Among 12 films that contain cadmium, we seek one whose ionisation energy is 6.127 eV within 0.060 eV, calculating candidates one by one with LDA in VASP.

The following table collects the mean nearest-neighbour distance of each candidate from earlier calculations.

| candidate | crystal structure | film | mean nearest-neighbour distance (Å) |
|---|---|---|---|
| ZnCd2Hg3Te6(010) | Cm | 6.7 Å | 2.69 |
| Zn3Cd2Se2S3(11-20) | R3m | 3.9 Å | 2.32 |
| MgCd2Sn3O9(0001) | – | 15 Å, Mg at the surface | 2.04 |
| CdHgTeS(11-20) | P3m1 | 4.3 Å | 2.50 |
| Cd2Pb5Se7(110) | – | 15 Å, Cd at the surface | 2.85 |
| ZnCdSb3I(010) | Cc | 10.0 Å | 2.70 |
| MgCdTe2(11-20) | P3m1 | 4.5 Å | 2.71 |
| ZnCd2Sn3O9(0001) | – | 15 Å, Zn at the surface | 2.03 |
| CdSb(100) | Pbca | 12.8 Å | 2.76 |
| CdS(001) | rock salt | 10.8 Å | 2.63 |
| Mg4CdO5(010) | Immm | 8.6 Å | 2.10 |
| Cd2SeS(110) | P4/mmm | 5.5 Å | 2.64 |

Within films that contain cadmium, those with a larger mean nearest-neighbour distance have mostly shown a lower ionisation energy in earlier results, and the selection follows this rule.

Calculation starts with CdHgTeS(11-20), whose ionisation energy comes out at 5.731 eV.

This is too low, so a crystal with a smaller mean nearest-neighbour distance is next: Zn3Cd2Se2S3(11-20), with 2.32 Å. It gives 6.162 eV.

This crystal is the one sought, which ends the search after two runs.